Finding the pressure that gives Cd3BiAs2N (P-6m2) the lattice parameter a we want

So, for Cd3BiAs2N (P-6m2): which pressure brings its lattice parameter a to 4.2362 Å, to within 0.0060 Å? We'll work it out with CHGNet 0.3.0, using the chgnet package. We can only run it at 0, 1.5, 3 and 4.5 GPa, so those are the settings to pick from.

We start at 3 GPa and get 4.2743 Å.

We know that pressure usually shortens the lattice parameters. With the current value too high, the sensible next step is 4.5 GPa, and that gives 4.2346 Å. This result meets the target within the tolerance, and with two runs made, we're finished.